We look for a crystal among 14 crystals that contain magnesium whose bulk modulus is 118 GPa, to within 3 GPa. Each candidate is calculated in turn, using PBEsol+D3(BJ) in SIESTA.

For each candidate, the volume per atom is already available from earlier calculations. These values are collected in the following table.

<table>
<tr><th>candidate</th><th>structure</th><th>volume per atom (Å³)</th></tr>
<tr><td>MgCdSe2</td><td>P-4m2</td><td>26.91</td></tr>
<tr><td>MgHg3Se2S2</td><td>R3m</td><td>25.97</td></tr>
<tr><td>Mg4CdTeS4</td><td>R3m</td><td>24.45</td></tr>
<tr><td>MgCd3Se2S2</td><td>R3m</td><td>25.43</td></tr>
<tr><td>MgSnN2</td><td>P3m1</td><td>14.09</td></tr>
<tr><td>Mg2HgTe2Se</td><td>I-4m2</td><td>30.80</td></tr>
<tr><td>MgO</td><td>rock salt</td><td>9.27</td></tr>
<tr><td>SrMgO2</td><td>P4/mmm</td><td>13.61</td></tr>
<tr><td>MgZnGe2As4</td><td>I-4</td><td>23.20</td></tr>
<tr><td>MgZn3O4</td><td>P-43m</td><td>11.64</td></tr>
<tr><td>MgCd4Se5</td><td>I-4m2</td><td>27.50</td></tr>
<tr><td>MgGeN2</td><td>R3m</td><td>11.98</td></tr>
<tr><td>MgGeN2</td><td>P3m1</td><td>11.98</td></tr>
<tr><td>MgSe</td><td>zinc blende</td><td>25.91</td></tr>
</table>

For crystals that contain magnesium, earlier results link the volume per atom and the bulk modulus. Where the volume per atom is larger, the bulk modulus is mostly lower. This guides the selection.

Candidate one is MgSe. Its calculated bulk modulus is 51 GPa. Too low, so we move to a smaller volume per atom. The candidate is SrMgO2, at 13.61 Å³. The calculation yields 118 GPa. The tolerance is met by this crystal. The search took two runs in total.